Search over biaxial strain in the (0001) plane for a wanted density of GaIn2BiP2 (P3m1)

What biaxial strain in the (0001) plane brings the density of GaIn2BiP2 (P3m1) to 5.84 g/cm³, within 0.01 g/cm³? This was settled by calculations with r2SCAN, using VASP 6.6.1. No runs can be made at settings other than -1.5, -1, -0.5 and 0 %.

A first run was made at -0.5 % and gave 5.75 g/cm³. It is known that stretching a crystal usually lowers its density. With the current value too low, the search was therefore moved to -1.5 %, where 5.84 g/cm³ was found. The tolerance is met by this value, so the search was concluded.